## Controlling the density of InAlN2 (P3m1) by biaxial strain in the (0001) plane

Calculations with r2SCAN in VASP 6.6.1 serve to find the biaxial strain in the (0001) plane that brings the density of InAlN2 (P3m1) to 5.58 g/cm³, to within 0.01 g/cm³. Calculations are available only at -1.6, -0.8, 0, +0.8 and +1.6 %, so the answer must be chosen from these settings.

At +1.6 %, the starting point, the result is 5.33 g/cm³. Because stretching a crystal usually lowers its density, a value that is too low calls for a move to +0.8 %. That setting gives 5.39 g/cm³. From a linear estimate based on the last two runs, the target should lie near -1.73 %. The run at -1.6 %, the nearest available setting, gives 5.58 g/cm³. This agrees with the target of 5.58 g/cm³ within the tolerance, so the search ends after three runs.